### Adjustment of thickness of a film with (11-20) faces to reach a prescribed work function for ZrTiN2 (R-3m)

The thickness of a film with (11-20) faces at which the work function of ZrTiN2 (R-3m) reaches 3.093 eV within 0.020 eV is sought. It is determined by PBEsol calculations with VASP. Results can be obtained at 4.7, 6.2, 7.8 and 9.3 Å and at no intermediate or additional settings.

The first run, at 9.3 Å, gives 2.777 eV. A result below the target was obtained at the very first setting, which lay at one end of the range. Only one direction was therefore left open, and 6.2 Å was run next, giving 2.978 eV.

Since the target has not yet been reached in this direction, 4.7 Å is taken next, with the result 3.090 eV. This result lies within the tolerance of the target value, so no further runs were made.